The goal is a transverse strain of 0.29 % for MgZnSe2 (P3m1), within 0.03 %, by adjusting the strain along [1-100] under uniaxial stress. The runs below were done with PBE in the unnamed plane-wave code. Only the following settings can be run: -1, -0.5, +0.5 and +1 %.

I started at +1 %, which gives -0.31 %. Here it helps to recall that a crystal that is stretched in one direction usually shrinks across it. The value is currently too low, so the next run uses +0.5 % and gives -0.15 %. A linear estimate based on the last two runs suggests -0.87 %. The closest setting is -1 %, and the calculation there gives 0.31 %. That falls within the tolerance around the target, which ends the search.